Finding the biaxial strain in the (001) plane that gives HfSiC2 (P-4m2) a chosen volume per atom

This section searches for the biaxial strain in the (001) plane that brings the volume per atom of HfSiC2 (P-4m2) to 12.932 Å³, to within 0.020 Å³, using r2SCAN calculations in VASP 6.6.1. For this question the available settings are -0.75, 0, +0.75 and +1.5 %. No other values can be computed.

At 0 %, the first run yields 13.046 Å³.

It is known that stretching a crystal usually gives it more volume. As the value obtained so far is too high, the search moves to -0.75 %, and the result there is 12.932 Å³. Since this falls within the tolerance, the search is complete after two runs.